Task: find the pressure that brings the change in volume per atom of HgSe (zinc blende) to -8.980 %. The result may deviate by 0.400 %. We compute with PBE+D4 in CP2K. The available settings are 2, 4, 6 and 8 GPa. No others can be used.

The first run is at 8 GPa. It gives -11.434 %. An extreme setting was tried first. The value there is too low. Only one direction is left open. Setting 6 GPa is run next. It yields -9.231 %. The result is close enough to -8.980 %. No further run is needed.